Task: find the biaxial strain in the plane normal to [111] at which the band gap of ZnS (zinc blende) reaches 2.49 eV, within 0.02 eV. Calculations with r2SCAN in the unnamed code answer this. Only the following settings are available for runs: 0, +0.42, +0.83, +1.25, +1.67, +2.08 and +2.5 %.

A first calculation at 0 % yields 2.70 eV.

The first run already used a setting at the end of the range, and its value came out too high. That leaves only the settings on one side of it, so the next run uses +1.25 %. It gives 2.55 eV.

A linear estimate from the last two runs puts the target at about +1.75 %. The run at +1.67 %, the closest setting, gives 2.50 eV.

That meets the target within the tolerance. The search stops here after three runs.